For TiMoTe4 (P2_1/m), the biaxial strain in the (001) plane giving a strain normal to the plane of -1.919 %, within 0.200 %, was sought. The runs used PBE+D3(BJ) in GPAW. Runs were available for -3, -1.5, +1.5 and +3 %, and only for these.

The search began at +1.5 %, which gave -1.293 %. The result up to this point was too high, and a crystal that is stretched in a plane usually gets thinner across it. The search accordingly moved to +3 %, where the value was -2.293 %. Between the neighbouring settings +1.5 % and +3 %, the results bracketed the target of -1.919 %, yet neither lay within the tolerance. The nearer of the two was +3 %, at -2.293 %. Interpolating in a straight line gave about +2.4 % for the target.